Which of 13 crystals that contain lanthanum has a density of states near the Fermi level of 0.317 states/eV per atom, within 0.030 states/eV per atom? We calculate the density of states near the Fermi level with PBE in SIESTA, one candidate at a time. Earlier calculations give the volume per atom of each candidate, as the following table lists.

```
candidate,volume per atom (Å³)
LaTiO3 (P3m1),13.548
Ba3LaBi2 (Immm),42.840
LiLaNi (P-62m),20.473
LiLaPbP2 (Pmmm),22.594
LaB6 (Pm-3m),10.420
LaPt2SiGe (Pmm2),19.397
LaAl2N3 (P-3m1),11.579
LaPt (Cmcm),25.380
LaAu (Cmcm),27.490
La2Al3Pb (Pmm2),26.852
BaLaSn2O6 (R32),15.407
LaTe (rock salt),34.342
LaPd3B (Pm-3m),17.259
```

Earlier results for crystals that contain lanthanum show that those with a larger volume per atom mostly have a higher density of states near the Fermi level, and this guides the choice of the next candidate.

We begin with La2Al3Pb and obtain 0.433 states/eV per atom.

Too high, so we pick a crystal with a smaller volume per atom, namely LiLaPbP2 at 22.594 Å³. It yields 0.300 states/eV per atom.

With this result, the search has found the crystal it needs.